Which of 12 crystals that contain gallium has a Debye temperature of 457 K, within 10 K? We calculate the Debye temperature for one candidate at a time with PET-OMat-S in UPET 0.3.1. For all candidates, the mean atomic mass is known in advance:

<table>
<tr><th>candidate</th><th>structure</th><th>mean atomic mass (u)</th></tr>
<tr><td>Ba4Y2ScGaSe10</td><td>Cm</td><td>90.6</td></tr>
<tr><td>AlGa2SbAs2</td><td>Imm2</td><td>73.0</td></tr>
<tr><td>AlGaBiP</td><td>Pmm2</td><td>84.2</td></tr>
<tr><td>TaNbGa6</td><td>P4/mmm</td><td>86.5</td></tr>
<tr><td>GaInSb2</td><td>R3m</td><td>107.0</td></tr>
<tr><td>AlGa3In2N6</td><td>Cm</td><td>45.8</td></tr>
<tr><td>AlGa4As5</td><td>I-4</td><td>68.0</td></tr>
<tr><td>Hf3ZnGa3Co2</td><td>P-6</td><td>103.1</td></tr>
<tr><td>AlGaS3</td><td>Cc</td><td>38.6</td></tr>
<tr><td>AlGa2AsN2</td><td>Pm</td><td>44.9</td></tr>
<tr><td>GaB3SbAs3</td><td>R3m</td><td>56.1</td></tr>
<tr><td>Zn3Ga3SbAs2S3</td><td>Cm</td><td>64.4</td></tr>
</table>

Earlier results for crystals that contain gallium show that those with a higher mean atomic mass mostly have a lower Debye temperature. This guides the choice.

1. The first candidate is GaInSb2. Its Debye temperature comes out as 202 K.
2. Below the target, so we move to a lower mean atomic mass. AlGa3In2N6 has 45.8 u and gives 541 K.
3. The last two results give a linear estimate: a mean atomic mass of about 61.0 u. Of the candidates left, Zn3Ga3SbAs2S3 is closest, at 64.4 u. It gives 313 K.
4. A straight line through the last two results points to a mean atomic mass of about 52.7 u. So GaB3SbAs3, with 56.1 u, is next. This gives 452 K.

This crystal is the match. The search took four runs.